**Screening crystals of space group I-43m by maximum zone-centre phonon frequency without LO shift**

Target: a maximum zone-centre phonon frequency without LO shift of 511 cm⁻¹, within 10 cm⁻¹. Candidates: 9 crystals of space group I-43m. I calculate them one by one with PBE, in VASP.

Known volumes per atom of the candidates, from earlier calculations:

```
candidate,volume per atom (Å³)
NbTl3Se4,32.505
Mg4Al6SO12,13.922
Na3SbSe4,27.012
Na3TaSe4,26.589
Na3PSe4,25.109
Si,22.409
VTl3Se4,30.881
TaTl3Se4,32.790
Na3NbSe4,26.374
```

Previous results for crystals of space group I-43m link volume per atom and maximum zone-centre phonon frequency without LO shift. Those with a larger volume per atom mostly have a lower maximum zone-centre phonon frequency without LO shift, and I choose on that basis.

The first calculation, for Na3SbSe4, gives 242 cm⁻¹. That is below the target. Next is Si, with a smaller volume per atom of 22.409 Å³. Result: 512 cm⁻¹. That is the crystal sought. I needed two runs to find it.